I looked for the biaxial strain in the (0001) plane at which CrNiAs (P-62m) has a maximum atomic spin moment of 2.611 μB, within 0.010 μB. The runs used PBEsol in VASP. Keep in mind that the settings are limited to -3.6, -2.4, -1.2 and 0 %.

The first run, at 0 %, gave 2.731 μB.

The value from the first run was too high, and that run already used an extreme setting. So the search can only go one way. -2.4 % comes next and gives 2.613 μB. This lies within the tolerance of the target. The search took two runs.